PBEsol calculations with VASP 6.6.1 locate the biaxial strain in the (001) plane giving ZnCd2WN4 (Pc) an in-plane stress of 2.921 GPa (tolerance 0.300 GPa). Calculations are available only at -1.5, -0.75, +0.75 and +1.5 %.

We begin at −1.5 % and obtain −2.759 GPa. Because more stretching needs more tensile stress, a value that is too low points to −0.75 %. It gives −1.407 GPa.

Linear estimation puts the target at about +1.65 %. The nearest setting available is +1.5 %, giving 2.851 GPa. This is within tolerance of the target, and no further runs are needed.